At which biaxial strain in the (001) plane does the mean nearest-neighbour distance of Li2S (antifluorite) reach 2.504 Å, within 0.003 Å? To answer this, calculations with WC in SIESTA are run at several settings. A run is possible at each of -2, -1, 0, +1 and +2 %, and these are the only settings we can use.

We begin at 0 %, where the calculation yields 2.476 Å. The result up to this point is too low. It is known that stretching a crystal usually moves its atoms apart, so the setting has to be shifted accordingly, and with +2 % the calculation gives 2.503 Å. With this result inside the tolerance, the search stops, having taken two runs in total.